**Searching crystals of three elements for a wanted maximum zone-centre phonon frequency without LO shift**

We have 12 crystals of three elements. We want one with a maximum zone-centre phonon frequency without LO shift of 678 cm⁻¹, give or take 20 cm⁻¹. Each candidate is calculated in turn, using r2SCAN in the unnamed code.

The table below lists the mean nearest-neighbour distance for each candidate. These values come from earlier calculations.

| candidate | structure | mean nearest-neighbour distance (Å) |
|---|---|---|
| GaIn3N4 | P-43m | 2.0445 |
| Al5GaSb6 | Pmm2 | 2.6692 |
| MgGeN2 | I-42d | 1.9222 |
| Li2AuP | P6_3/mmc | 2.5191 |
| ZnCdO2 | Pmn2_1 | 2.0189 |
| Mg2AgPd | P4/mmm | 2.7700 |
| WSiGe | P3_212 | 2.6060 |
| ZrAl6W | P4/mmm | 2.7303 |
| BeSO4 | I-4 | 1.4972 |
| Si3GeO8 | C2/m | 1.7723 |
| Ti3GeC2 | P6_3/mmc | 2.2148 |
| CuAsS2 | Pnma | 2.2337 |

We can use a trend seen in crystals of three elements. Those with a larger mean nearest-neighbour distance mostly have a lower maximum zone-centre phonon frequency without LO shift. We start with Al5GaSb6. The result is 337 cm⁻¹. With the result below the target, the search moved to Ti3GeC2, whose mean nearest-neighbour distance is smaller at 2.2148 Å, and obtained 676 cm⁻¹. This is close enough. Ti3GeC2, with 676 cm⁻¹, meets the target. We needed two runs.